# Searching among crystals of two elements for a given band gap

Among 11 crystals of two elements, the aim is to find one whose band gap is 3.15 eV, within 0.20 eV. Each candidate is calculated in turn with PBE0 using the unnamed code. Below, each candidate is listed with its mean atomic mass, which is known beforehand.

| candidate | structure | mean atomic mass (u) |
|---|---|---|
| GeTe | R3m | 100.11 |
| SrO | CsCl type | 51.81 |
| MnI2 | CdI2 type | 102.91 |
| CuI | wurtzite | 95.22 |
| Li2Se | antifluorite | 30.95 |
| PbS | WC type | 119.63 |
| SiO2 | P6_422 | 20.03 |
| LaBr3 | P6_3/m | 94.66 |
| SnS2 | CdI2 type | 60.94 |
| MgH2 | rutile | 8.77 |
| RbH | rock salt | 43.24 |

Earlier results for crystals of two elements show that those with a higher mean atomic mass mostly have a smaller band gap. This guides the choice of the next candidate. Starting with SrO, the band gap comes out at 5.06 eV. The result is above the target. The next candidate, CuI, has a higher mean atomic mass of 95.22 u and gives 3.28 eV. Since the value is within the tolerance, this crystal is the answer, and no further crystals need to be checked.